The question here is at which pressure the density of Al4C3 (R-3m) reaches 3.13 g/cm³, within 0.01 g/cm³. We'll answer it with PET-OMat-S calculations in UPET. We can only run it at 0, 4, 8, 12 and 16 GPa, so those are the settings to pick from.

The first run, at 4 GPa, gives 3.00 g/cm³. The value so far is too low, and we know that pressure raises the density. That points us to 8 GPa, which gives 3.07 g/cm³. The linear estimate from the last two runs puts the target at about 11.4 GPa. At 12 GPa, the nearest option, we get 3.13 g/cm³. That lands inside the tolerance around the target of 3.13 g/cm³, so we stop.